### Reaching a wanted volume per atom in WMoS4 (R3m): a scan of the biaxial strain in the (0001) plane

Using PET-OMat-S+D3(BJ) in UPET 0.3.1, we search for the biaxial strain in the (0001) plane that gives WMoS4 (R3m) a volume per atom of 17.90 Å³, within 0.03 Å³. The choice is limited to 0, +0.75, +1.5 and +2.25 %, because runs were possible only at these settings.

At 0 %, the first calculation gives 17.54 Å³. Up to this point the value was too low. It is known that stretching a crystal usually gives it more volume, so the search moved to +1.5 % and obtained 17.92 Å³.

The result lies close enough to 17.90 Å³ to count as a match, and the search stopped here. An interpolation between the runs gives about +1.421 % as the setting for exactly 17.90 Å³.